This search targets a density of 11.12 g/cm³, within 0.01 g/cm³, for TaP (I4_1md). The variable is the strain along [001] under uniaxial stress, and r2SCAN calculations in the unnamed code supply each value. Runs are available at -2, -1, 0, +1 and +2 % and at no other settings.

A first run at 0 % returns 11.18 g/cm³. The search now has a value that is too high. Because stretching a crystal usually lowers its density, it turns to +1 %, and this run produces 11.12 g/cm³. The value now falls within the tolerance, which ends the search after two runs.